This section looks for the strain along [0001] under uniaxial stress that gives TiSiC2 (R3m) a transverse strain of −0.20 %, within 0.04 %. All runs use PET-OMAD-S in UPET. Calculations are available only at -1.6, -0.8, +0.8 and +1.6 %.

Run 1 is at −0.8 % and gives 0.19 %.

A result that is too high calls for a change of setting. The change is chosen because a crystal that is stretched in one direction usually shrinks across it. +1.6 % is taken next. It yields −0.38 %.

The last two runs define a straight line. It meets the target at about +0.84 %. The next run is at +0.8 %, the nearest available setting, and gives −0.20 %.

The result matches the target of −0.20 % within the tolerance. No further run is needed.